We look for the pressure at which GaBN2 (P-62m) has a density of 4.11 g/cm³ (to within 0.01 g/cm³), using r2SCAN+rVV10 in VASP. Runs can be performed at 0, 0.5, 1 and 2 GPa, but not at any intermediate setting.

Starting at 0 GPa, we obtain 4.01 g/cm³. The result so far is too low. Since pressure raises the density, we move to 1 GPa, which gives 4.11 g/cm³. This lies within the tolerance, which completes the search.